Finding the share of Co replaced by Ni at which CoSi2 (fluorite) reaches a target transverse speed of sound

To locate the share of Co replaced by Ni at which CoSi2 (fluorite) attains a transverse speed of sound of 3.973 km/s within 0.020 km/s, we performed PET-OMAD-S calculations in UPET 0.3.1 at several settings. Within the present set of calculations, the setting can take only the values 0, 25, 50, 75 and 100 %, and values in between are not accessible.

A first calculation at 25 % gives a value of 4.019 km/s.

Since the value is too high and a single point cannot indicate which way to proceed, a second run at 50 % follows. It gives 3.965 km/s.

The result therefore agrees with the target of 3.973 km/s within the tolerance, and no further runs are needed.

From interpolation between the runs, a value of exactly 3.973 km/s corresponds to a setting of about 46.3 %.